# Finding the strain along [001] under uniaxial stress that gives LiLu2Pt (Heusler) the wanted volume per atom

We want to find the strain along [001] under uniaxial stress that brings the volume per atom of LiLu2Pt (Heusler) to 19.721 Å³, within 0.009 Å³. The volume per atom is calculated with PBEsol, using GPAW. Only the settings -0.8, 0, +0.8 and +1.6 % can be used for the calculations.

Starting at −0.8 %, the calculation gives 19.601 Å³.

So far the result is too low. It is known that stretching a crystal usually gives it more volume, and this points to 0 % as the next setting. That run gives 19.663 Å³.

The straight line through the last two points crosses the target at about +0.75 %. Running at +0.8 %, the closest available setting, gives 19.724 Å³.

With this result inside the tolerance, the search for 19.721 Å³ is complete after three runs.